It was to be determined which of 12 crystals of space group P2/m has a formation energy of -2.219 eV/atom within 0.090 eV/atom. Candidates were calculated one after the other using the unnamed code at the PBE level. Values of volume per atom from earlier calculations are collected below for all candidates.

\begin{tabular}{lr}
\hline
candidate & volume per atom (Å³) \\
\hline
Ca3Cu2HgO6 & 13.2 \\
Mg3ZnO4 & 9.8 \\
In6Co2CuAu3 & 20.8 \\
WMoN & 12.2 \\
MnFeB8 & 7.2 \\
Si3SnO8 & 9.1 \\
Mg3HgO4 & 11.2 \\
HfTi2N3 & 10.4 \\
Mg3CdO4 & 10.7 \\
Pb4TeSeS2 & 29.8 \\
Fe2NiPt & 12.8 \\
In6CoCu2Au3 & 21.1 \\
\hline
\end{tabular}

In earlier results for crystals of space group P2/m, candidates with a larger volume per atom mostly showed a higher formation energy as well. The search is directed accordingly. A first calculation for Mg3HgO4 gave -1.919 eV/atom. A result above the target was obtained, so Si3SnO8 was selected, having a smaller volume per atom of 9.1 Å³. The calculation gave -2.228 eV/atom. This crystal meets the tolerance and is recorded as the result of the search, which required two runs.